## Finding a target minimum direct gap within crystals of three elements

The question is which of 9 crystals of three elements reaches a minimum direct gap of 5.84 eV, within 0.20 eV. I compute the candidates one by one with HSEsol in the unnamed code. All structures come from an earlier relaxation with LDA.

Below, the candidates are listed with their known mean atomic mass.

| candidate | structure | mean atomic mass (u) |
|---|---|---|
| GaAlAs2 | P3m1 | 61.6 |
| BaTiO3 | Amm2 | 46.6 |
| Al3InSb4 | R3m | 85.4 |
| GaAlAs2 | Cm | 61.6 |
| Pb3TeS2 | I4/mmm | 135.6 |
| ZnBe5O6 | Cm | 17.2 |
| MgSiO3 | R-3 | 20.1 |
| Sc2SeO2 | I-4m2 | 40.2 |
| TiSiO4 | P-6m2 | 23.3 |

Among crystals of three elements, those with a higher mean atomic mass have mostly shown a smaller minimum direct gap in earlier results. I relied on this when selecting candidates.

For ZnBe5O6, the first candidate, I get 6.51 eV. Too high, so next comes TiSiO4 with a higher mean atomic mass of 23.3 u, giving 5.82 eV. So this crystal is the one I was looking for, found after two runs.